The question considered here is which strain along [11-20] under uniaxial stress brings the volume per atom of GeBi2Sb2Te7 (P-3m1) to 32.309 Å³, to within 0.030 Å³. It is answered by calculations in VASP with rev-vdW-DF2. Runs were possible at -4.5, -3, -1.5 and 0 % only, and the discussion below is confined to these settings.

The search begins at -4.5 %, where the result is 31.936 Å³. At -1.5 %, the calculation gives 32.303 Å³. This setting was selected because the preceding value was too low and because stretching a crystal usually gives it more volume. As this value is within the tolerance of the target, the search is concluded, having required two runs in total.